Among 14 crystals that contain zirconium, a crystal is sought whose band gap equals 2.0 eV, within 0.1 eV. Each candidate is calculated in turn with PBE in CP2K. For the relaxation of the structures, which was done first, LDA was used. For all candidates, the mean atomic mass is known already, as listed here.

```
candidate    structure  mean atomic mass (u)
ZrWN2             Pmm2                  75.8
ZrHfAl            Ima2                  98.9
ZrHf2Pb3O9      P4/mmm                  80.9
Sr2ZrSnS2O4       I4/m                  51.3
ZrTiMn2O6           R3                  34.5
Zr2HfTiO8          I-4                  44.7
ZrHfIn            Ima2                 128.2
Zr2HfO6           Immm                  50.8
ZrHf2TiO8        P-4m2                  52.0
Zr2InAg           P4mm                 101.3
Zr2Hf2TiN5        I4mm                  65.7
Zr3HfSe8         P-4m2                  90.3
ZrWO5               Cc                  50.7
Zr2HfTiO8         Pmm2                  44.7
```

Previous results show a trend within crystals that contain zirconium: a higher mean atomic mass mostly goes with a smaller band gap. The search uses this to choose. The search starts with Sr2ZrSnS2O4, whose band gap is found to be 2.7 eV. Too high a result leads to Zr2Hf2TiN5, a candidate with a higher mean atomic mass (65.7 u). The calculation gives 0.0 eV. A straight line through the last two results places the target at a mean atomic mass of about 55.0 u. Of the remaining candidates, ZrHf2TiO8 comes closest (52.0 u), and it gives 2.2 eV. The search ended without a match. Based on the results gathered and the rule that guided the search, the wanted crystal was expected to have a mean atomic mass between 52.0 u and 65.7 u, yet none of the untried candidates fell within that range. The closest result was that of ZrHf2TiO8, at 2.2 eV.